The question was at which strain along [010] under uniaxial stress the mean nearest-neighbour distance of MnNi (Amm2) reaches 2.4686 Å, within 0.0005 Å. I answered it with PET-OMat-S calculations in UPET 0.3.1. Runs are possible at 0, +1, +2 and +3 % and at no setting in between.

Starting at +3 %, the calculation gave 2.4800 Å. With the current value too high, and given that stretching a crystal usually moves its atoms apart, the sensible next step was +1 %. It produced 2.4698 Å. That went the right way but not far enough, so I went further, to 0 %. It gave 2.4685 Å. With that, the target of 2.4686 Å is met within the tolerance, and the search is done.